Which of 10 tantalum-doped crystals that contain carbon has a substitution energy of -0.7 eV, to within 0.1 eV? Each candidate is calculated in turn with MACE-MPA-0 in MACE.

Previously calculated values of the distance to the site's neighbours are as follows for each candidate.

```
candidate  crystal structure                      defect  mean distance to neighbours (Å)
Nb2C               CdI2 type  Ta-doped, cell of 27 atoms                             2.18
Ti8C5                   R-3m  Ta-doped, cell of 26 atoms                             2.14
ZrSiC2                  P3m1  Ta-doped, cell of 32 atoms                             2.03
Zr4MoC5                 R-3m  Ta-doped, cell of 30 atoms                             2.27
Hf2Si3C5                 R3m  Ta-doped, cell of 30 atoms                             2.04
NbWC                  P4/nmm  Ta-doped, cell of 24 atoms                             2.24
ZrNbC2                  R-3m  Ta-doped, cell of 28 atoms                             2.25
TiAl2W3C2               P3m1  Ta-doped, cell of 32 atoms                             2.14
TiSiC2                  P3m1  Ta-doped, cell of 36 atoms                             2.05
ZrHf3C4                 R-3m  Ta-doped, cell of 32 atoms                             2.29
```

Earlier results for tantalum-doped crystals that contain carbon show that those with a larger distance to the site's neighbours mostly have a higher substitution energy, which guides the choice of candidate.

Starting with Ta-doped Ti8C5, the result is 0.3 eV.

Too high, so Ta-doped ZrSiC2 is chosen next for its smaller distance to the site's neighbours of 2.03 Å. Its result is -1.1 eV.

The last two results, joined by a straight line, reach the target at a distance to the site's neighbours of approximately 2.06 Å. The next candidate is therefore Ta-doped TiSiC2 (2.05 Å), giving 0.2 eV.

A straight line through the last two results puts the target at a distance to the site's neighbours of about 2.04 Å. Of the candidates left, Ta-doped Hf2Si3C5 comes nearest (2.04 Å), and it gives -0.7 eV.

That matches the target of -0.7 eV, and the search stops after four runs.